The aim of this part was to find the pressure at which the lattice parameter c of Na2AsPH8O10 (Pm) reached 5.67 Å, within 0.01 Å. To answer this, calculations were run with PBEsol in VASP. We were able to run the calculations at 0, 3, 6 and 9 GPa and at no other settings.

At 0 GPa, the first calculation gave 5.78 Å.

At this point the value was too high. From physics, pressure usually shortens the lattice parameters. Following this, 6 GPa was run next and gave 5.65 Å.

The target lay between the results at 0 GPa and 6 GPa, so the next run was at 3 GPa, between the two. It gave 5.70 Å.

The results for 3 GPa and 6 GPa, two neighbouring settings, bracketed 5.67 Å, but neither was close enough. The search therefore ended without a match. 6 GPa was the closest, giving 5.65 Å, and a straight line between the two points crossed the target near 4.8 GPa.

The table below gives every run that was made, in the order in which it was done.

```json
[
  {"pressure (GPa)": 0, "c (Å)": 5.78},
  {"pressure (GPa)": 6, "c (Å)": 5.65},
  {"pressure (GPa)": 3, "c (Å)": 5.70}
]
```